Screening crystals that contain oxygen for a target band gap

To find a crystal among 12 crystals that contain oxygen with a band gap of 2.66 eV, within 0.10 eV, the candidates were calculated one by one with SCAN+rVV10, using VASP 6.6.1. The formation energy of each candidate was already known from earlier calculations and is listed below.

```
candidate  structure  formation energy (eV/atom)
Al2CO          I-42d                     -1.4894
ScVO4       I4_1/amd                     -3.2459
GaInO3        Cmc2_1                     -1.9341
Ba4CdO5         I4/m                     -2.5098
Ta2O5           Cmmm                     -3.0950
Ba4CaO5         I4/m                     -2.9187
FeO        rock salt                     -1.3240
YAuO2           R-3m                     -2.5429
CuO         P4_2/mmc                     -0.7944
YGaO3           R-3c                     -3.0523
YAgO2           R-3m                     -2.5789
LaVO4       I4_1/amd                     -3.3924
```

For crystals that contain oxygen, a higher formation energy had mostly coincided with a smaller band gap in earlier results, so candidates were selected with this in mind.

1. The search began with YAgO2, which gave 2.89 eV.
2. The result was too high. A candidate with a higher formation energy was therefore chosen, Ba4CdO5 at -2.5098 eV/atom, and it gave 2.58 eV.

This crystal therefore matched the target of 2.66 eV, and the search was complete after two runs.